**A search among crystals of four elements for a chosen Young's modulus**

The question was which of 11 crystals of four elements had a Young's modulus of 208 GPa, within 10 GPa. The Young's modulus was calculated for one candidate at a time with PET-OMat-S in UPET 0.3.1.

Before the search, the volume per atom of every candidate was available from earlier work, and these values were tabulated as follows.

| candidate | structure | volume per atom (Å³) |
|---|---|---|
| Zr2Hf2NbN5 | I4/mmm | 11.74 |
| Cd5TeSe3S | Imm2 | 30.32 |
| MgCd5SeS5 | P31m | 26.23 |
| CdCu2HgS4 | P3m1 | 21.69 |
| Cd6Te2SeS3 | Cm | 29.92 |
| Al3Ga2SbAs4 | I-4m2 | 24.93 |
| GaB5As3P3 | P3m1 | 14.06 |
| Zn5TeSeS3 | Imm2 | 22.60 |
| Ca3CdI2N2 | Cmm2 | 29.36 |
| Fe2CoNiB4 | Pmc2_1 | 7.90 |
| NiCuSnBi | P3m1 | 19.48 |

In selecting candidates, I relied on the trend found earlier for crystals of four elements: those with a larger volume per atom mostly showed a lower Young's modulus.

First, Fe2CoNiB4 was calculated, with a result of 367 GPa. Since the result was too high, the next candidate was chosen with a larger volume per atom. This was NiCuSnBi (19.48 Å³), which gave 92 GPa. The last two results, joined by a straight line, pointed to a volume per atom of about 14.60 Å³. The nearest remaining candidate, GaB5As3P3 with 14.06 Å³, gave 212 GPa. With this result the crystal being looked for had been found, after three runs.